This search looked for the biaxial strain in the (0001) plane at which TiZnO3 (R-3) had a static permittivity of 27.4, within 0.5. All runs used r2SCAN+D3(BJ)-ATM in the unnamed code. Calculations were possible only at -1.2, 0, +1.2 and +2.4 %, so the search was restricted to these settings.

Starting at +1.2 %, the calculation returned 25.7. The value was below the target. Since a single run gave no direction, we tried 0 % next, which gave 23.8.

Drawing a straight line through the last two results gave about +2.3 % for the target. The run at +2.4 %, the nearest possible setting, gave 28.4. The target of 27.4 lay between the results for +1.2 % and +2.4 %, but neither came within the tolerance. The closest was +2.4 %, with 28.4. A straight line between the two results reached the target at about +2.0 %.

The table below lists all runs described above, in the order in which they were made.

```
strain (%)  static relative permittivity
1.2                                 25.7
0                                   23.8
2.4                                 28.4
```